Our target is a band gap of 3.504 eV for ZnGa2S4 (I-4), within 0.004 eV, and the setting to vary is the biaxial strain in the (001) plane. Each run is an HSE06@PBE calculation in GPAW 26.7.0. Before any of these values were calculated, the structures were relaxed using r2SCAN. Any answer has to come from a short list, since runs are available at -2, -1, 0, +1 and +2 % and nowhere in between.

At 0 %, the starting point, the result is 3.473 eV. Too low, then. Since one result says nothing about the direction of change, a further run follows at +1 %, producing 3.396 eV. The last change made matters worse, so we switch to the other side and run at -2 %. The result is 3.503 eV. Close enough to the target of 3.504 eV, that result ends the search.